**Determination of the strain along [0001] under uniaxial stress at which AlAgO2 (P6_3/mmc) attains a specified band gap**

The question considered is which strain along [0001] under uniaxial stress brings the band gap of AlAgO2 (P6_3/mmc) to 1.263 eV, with a tolerance of 0.010 eV. It is answered by PBEsol calculations in the unnamed plane-wave code. Results exist for the settings 0, +1, +2 and +3 % only. Intermediate settings were not computed.

A first calculation at 0 % gives 1.548 eV. A value that is too high at the outermost setting leaves only one direction open. This was the outcome of the first run, and the search continued with +2 %, which gave 1.355 eV. A straight line through the last two runs reaches the target at about +3.0 %. The nearest available setting is +3 %, which gives 1.259 eV. This is within the tolerance, and the search ends here.

For reference, every run described above is collected in the table below, in chronological order.

```
strain (%)	band gap (eV)
0	1.548
2	1.355
3	1.259
```